Here the question is which of 9 crystals that contain indium has a density of states near the Fermi level of 0.32 states/eV per atom, within 0.01 states/eV per atom. To answer it, I calculate the density of states near the Fermi level with PBE in VASP 6.6.1, one crystal at a time. The geometries were fixed in advance by a relaxation with r2SCAN, and these calculations used them as they were. The table below gives the mean atomic mass of each candidate, which is known in advance.

```
candidate,structure,mean atomic mass (u)
HfIn2CdO6,P-6m2,61.65
In2SbN,R3m,91.35
In2CdGeO6,P-6m2,51.07
In2PN,R3m,68.66
In2CdSnO6,P-6m2,55.68
ScInBiN3,I4mm,68.46
Ga2In2Te3Se,Pmm2,103.86
In2AsN,R3m,79.64
Sr2InPd2,C2/c,100.58
```

Earlier results for crystals that contain indium show that those with a higher mean atomic mass mostly have a higher density of states near the Fermi level. I use this to guide my choice.

For HfIn2CdO6, the first crystal I calculate, the result is 0.11 states/eV per atom.

Too low, so the next candidate should have a higher mean atomic mass. I pick In2SbN, with 91.35 u, which gives 0.32 states/eV per atom.

This is the crystal I was looking for, so the search ends here.